Calculations with PBEsol in VASP 6.6.1 are used to find, among 11 point defects in crystals that contain yttrium, a crystal whose maximum gap near the Fermi level equals 3.366 eV to within 0.100 eV. Only one candidate is calculated at a time. For each candidate, the distance to the site's neighbours has been obtained in earlier calculations. These values are collected in the table below.

| candidate | crystal structure | defect | mean distance to neighbours (Å) |
|---|---|---|---|
| YScAl2N4 | C2 | Zr-doped, cell of 32 atoms | 2.2030 |
| LuYTa2O8 | C2 | Mo-doped, cell of 24 atoms | 1.8804 |
| Y2ScInN4 | R3m | 6.25% O | 2.3866 |
| Y2CdSe4 | I4_1/amd | S-doped, cell of 28 atoms | 2.6890 |
| Y4AlInN6 | P3m1 | 5.56% C | 2.3596 |
| Y2Sc2AlN5 | R3m | Sr-doped, cell of 30 atoms | 2.4910 |
| Cs2NaYF6 | Fm-3m | Lu-doped, cell of 40 atoms | 2.1381 |
| YTaO4 | P2/c | 25% Hf | 2.1966 |
| RbYO2 | R-3m | Hf-doped, cell of 28 atoms | 2.1310 |
| LaYNb2O8 | C2 | Ti-doped, cell of 24 atoms | 1.8663 |
| Y3AlO6 | R3 | Zn-doped, cell of 40 atoms | 2.0893 |

The choice of the next candidate was guided by earlier results for point defects in crystals that contain yttrium, according to which the maximum gap near the Fermi level mostly falls as the distance to the site's neighbours rises. For Y4AlInN6 with 5.56% C, the first candidate, the maximum gap near the Fermi level is calculated to be 0.571 eV. A crystal with a smaller distance to the site's neighbours is required because the result lies below the target. Zn-doped Y3AlO6, with a distance to the site's neighbours of 2.0893 Å, is calculated next and gives 4.218 eV. Assuming a linear relation between the last two points, the target corresponds to a distance to the site's neighbours of roughly 2.1524 Å. Among the candidates left, Lu-doped Cs2NaYF6 is closest at 2.1381 Å, and it yields 6.214 eV. The result for Lu-doped Cs2NaYF6 moved away from the target, contrary to the rule of thumb, so the distance to the site's neighbours alone does not determine the outcome. The search is continued. A crystal with a larger distance to the site's neighbours is required because the result lies above the target. Zr-doped YScAl2N4, with a distance to the site's neighbours of 2.2030 Å, is calculated next and gives 0.727 eV. From a linear estimate, a distance to the site's neighbours of about 2.1718 Å is expected to give the target. The calculation is therefore performed for YTaO4 with 25% Hf (2.1966 Å), the closest remaining candidate, giving 3.381 eV. This is within the tolerance of the target, 3.366 eV, and this crystal is therefore identified as the one sought. The search ended after five runs.